Target minimum direct gap among crystals of two elements

The question is which of 9 crystals of two elements reaches a minimum direct gap of 4.1 eV, within 0.2 eV. I compute the candidates one by one with r2SCAN+rVV10 in VASP. All structures come from an earlier relaxation with PBEsol.

Below, the candidates are listed with their known mean atomic mass.

| candidate | mean atomic mass (u) |
|---|---|
| Y2O3 (P-3m1) | 45.2 |
| Bi2O3 (R-3c) | 93.2 |
| SiO2 (P3_121) | 20.0 |
| TiO2 (P3_121) | 26.6 |
| SnO2 (P3_121) | 50.2 |
| GeO2 (P3_121) | 34.9 |
| K3Sb (P6_3/mmc) | 59.8 |
| TiO2 (I4_1/amd) | 26.6 |
| Nb2O5 (I4/mmm) | 38.0 |

I chose candidates with this in mind: among crystals of two elements, earlier results show that the minimum direct gap is mostly smaller where the mean atomic mass is higher. My first calculation is for SiO2 and gives 6.7 eV. Since the value is above the target, I choose SnO2, whose mean atomic mass is higher at 50.2 u. Its result is 2.3 eV. A linear estimate gives a mean atomic mass of about 37.8 u. The nearest remaining candidate is Nb2O5 with 38.0 u, and its result is 1.4 eV. Contrary to the rule of thumb, Nb2O5 took the value further from the target. The mean atomic mass clearly does not decide everything, and I go on. Since the value is below the target, I choose TiO2 (P3_121), whose mean atomic mass is lower at 26.6 u. Its result is 4.0 eV. This is the crystal I was looking for.